The task is to find, among 14 crystals that contain oxygen, one whose band gap is 2.786 eV within 0.100 eV. Candidates are calculated one by one with SCAN, using VASP.

Values of the formation energy, known from earlier calculations, are available for all candidates and are gathered below.

| candidate | structure | formation energy (eV/atom) |
|---|---|---|
| SnO2 | rutile | −1.93 |
| GeSnO4 | Pmmm | −1.81 |
| LaAlO3 | P3m1 | −3.09 |
| HfSnO3 | P4mm | −2.74 |
| LuSc2AlO6 | P-6m2 | −3.62 |
| BaZrSeO2 | P4/mmm | −2.80 |
| ScAuO2 | R-3m | −2.49 |
| MgZrO3 | P4mm | −3.11 |
| ZrGe2SnO8 | Cmmm | −2.28 |
| SrZr2PbO6 | P4/mmm | −3.18 |
| TaPb2BiO6 | C2/m | −1.90 |
| CrIn6O12 | R-3 | −1.74 |
| K2TeO3 | P-3 | −1.70 |
| Ba3SnO4 | Amm2 | −2.52 |

Previous results for crystals that contain oxygen indicate that a higher formation energy mostly comes with a smaller band gap. Candidates are chosen with this in mind.

The first candidate is GeSnO4, whose band gap comes out at 1.400 eV. Being too low, the value points to a lower formation energy. Accordingly, BaZrSeO2 (−2.80 eV/atom) is calculated next, giving 2.111 eV. This is too low, so a crystal with a lower formation energy comes next: SrZr2PbO6, with −3.18 eV/atom. It gives 3.431 eV. The linear estimate from the last two results is a formation energy of about −2.99 eV/atom. Closest to this among those left is LaAlO3 at −3.09 eV/atom, giving 2.844 eV. That matches the target of 2.786 eV within the tolerance, so this is the crystal that was looked for.